The question was at which share of Ga replaced by Al the lattice parameter a of BaSrGa8 (C2/m) reaches 11.7269 Å, to within 0.0200 Å. I've tried to answer it with MACE-MPA-0 calculations in MACE 0.3.16. I should mention that I'm limited to 0, 12.5, 50, 87.5 and 100 %, and runs at any other setting aren't possible.

A first calculation at 87.5 % came out at 12.1788 Å. Too high, then, though from one point there's no telling which way to go. I therefore did a second run at 12.5 %, which came out at 11.7603 Å.

The change was in the right direction, only too small. The next run, further on at 0 %, gave 11.6677 Å. None of the available settings gets within the tolerance. The target of 11.7269 Å sits between the results for 0 % and 12.5 %, adjacent settings, and the better of them is 12.5 % with 11.7603 Å. A linear interpolation suggests the target would be reached at about 8 %.